## The bulk modulus of crystals that contain antimony: a search for a target value

Among 9 crystals that contain antimony, we look for a bulk modulus of 54 GPa. Anything within 2 GPa will do. The bulk modulus comes from PET-MAD-S 1.6 calculations in UPET, done for one candidate after another. From earlier calculations, we have the following values of mean nearest-neighbour distance.

```
candidate     structure  mean nearest-neighbour distance (Å)
Ga2In2SbAsP2         Cm                                2.470
Al2Ga4SbP2N3         Pm                                2.070
Al5Ga3Sb4As4         Pm                                2.526
Sb2Te2Se         P2_1/m                                2.886
AlIn3SbAs3         Pmm2                                2.577
In4SbAsN2          Pmm2                                2.354
La4Bi3Sb          Pm-3m                                3.314
Zn3Sb2S2Cl8        C2/m                                2.458
AlInB2Sb4         P-4m2                                2.444
```

We can use a trend seen in crystals that contain antimony. Those with a larger mean nearest-neighbour distance mostly have a lower bulk modulus.

Candidate one is Al2Ga4SbP2N3, with a result of 97 GPa.

Above the target, so the next candidate should have a larger mean nearest-neighbour distance. AlIn3SbAs3, at 2.577 Å, gives 54 GPa.

So this is the crystal that matches the target of 54 GPa. The search ends.